The question here is what strain along a shortest lattice vector under uniaxial stress brings the band gap of MoS2 (single layer) to 1.907 eV, to within 0.006 eV. Calculations with LDA in CP2K answer it. For this check, the available settings are -0.5, 0, +0.5 and +1 %, so the answer has to come from one of those.

Starting point 0 %, result 1.880 eV. The value is below the target, but one run says nothing about the slope. A second run at +0.5 % gives 1.836 eV. Drawing a straight line through the last two results puts the target near −0.31 %. I ran the nearest setting, −0.5 %, and got 1.905 eV. This one is inside the tolerance, and the search ends with three runs.